## Strain along [100] under uniaxial stress as a control parameter for the volume per atom of Al4SbAs2P (Pmm2)

The aim here is to find the strain along [100] under uniaxial stress at which the volume per atom of Al4SbAs2P (Pmm2) equals 24.40 Å³ to within 0.01 Å³. The calculations use PBE as implemented in Quantum ESPRESSO. Calculations are available only at 0, +0.8, +1.6 and +2.4 %.

The first run, at 0 %, gives 24.30 Å³.

It is known that stretching a crystal usually gives it more volume. Given a result that is too low, the search continued with +0.8 %, which gave 24.40 Å³.

This satisfies the tolerance around the target 24.40 Å³, and the search concludes after two runs.